The aim here is to find the share of As replaced by P at which GaAlAs2 (Cm) has a volume per atom of 22.0 Å³, to within 0.1 Å³. The runs were done with PET-MAD-S 1.6 in UPET. Calculations are available only at the following settings: 0, 33.3, 66.7, 83.3 and 100 %.

The search begins at 66.7 %, which gives 21.2 Å³. This falls short of the target, but a single run cannot tell which way to go. A second run at 83.3 % gives 20.8 Å³.

From the last two runs, a linear estimate places the target at about 33 %. At 33.3 %, the closest available setting, the result is 22.0 Å³. The search is finished: the result lies within the tolerance, reached in three runs.

All runs mentioned so far are collected in the following table, in the order they were carried out.

```
share replaced (%),volume per atom (Å³)
66.7,21.2
83.3,20.8
33.3,22.0
```